The question is at which share of Te replaced by S the film height of Sc4Te5Se (single layer) comes to 7.4 Å, within 0.1 Å. The runs use PBE in the unnamed plane-wave code. The available settings are 0, 20, 60, 80 and 100 %. No other setting can be run.

Run 1 is at 60 %. It gives 6.9 Å. The value so far is too low. A second run follows at 100 %, to see which way to go. Result: 6.3 Å. Drawing a straight line through the last two results points to about 27 %. The next run is at 20 %, the nearest possible. It gives 7.0 Å. The step helped, but more is needed. At 0 %, the run gives 7.4 Å. The result is close enough to the target. No further run is needed.